Which of 9 films with (010) faces that contain oxygen has an electron affinity of 3.61 eV, within 0.07 eV? We calculate the electron affinity one candidate at a time with HSE06@PBE in GPAW 26.7.0. We take the structures from an earlier relaxation with r2SCAN.

Earlier calculations give the band gap for every candidate, as the following table shows.

```
candidate,crystal structure,film,band gap (eV)
ZrHfO4(010),Pc,5.2 Å,5.818
Ta2O5(010),Cmmm,13.1 Å,2.838
ZnWO4(010),P2/c,11.4 Å,4.928
AlAgO2(010),Pna2_1,6.9 Å,2.379
AlGaO3(010),Cc,11.2 Å,4.893
NaNO2(010),Imm2,13.5 Å,3.847
ZrSiGe2O8(010),Cmmm,9.6 Å,3.837
LiBO2(010),P2_1/c,6.6 Å,6.828
Ca2PbO4(010),Pbam,4.9 Å,3.141
```

Earlier results for films with (010) faces that contain oxygen suggest a rule of thumb. If the band gap is larger, the electron affinity is mostly smaller, and this steers the search.

The first candidate is ZrHfO4(010), and its electron affinity comes out as 2.69 eV. The result is too low. Next comes AlGaO3(010), whose band gap is smaller at 4.893 eV, and it yields 3.57 eV. This is the crystal we look for, and no further candidates are needed.